Calculations with r2SCAN+SOC in the unnamed code are used to find the biaxial strain in the (001) plane at which the strain normal to the plane of HfO2 (Pnma) comes to 1.103 %, within 0.200 %. The available runs cover -2.4, -1.2, +1.2 and +2.4 % and nothing in between.

Starting from +1.2 %, the calculation gives -0.992 %. It is known that a crystal that is stretched in a plane usually gets thinner across it. With the current value too low, the search moves to -1.2 % and obtains 0.999 %. This result falls inside the tolerance, and the search stops here.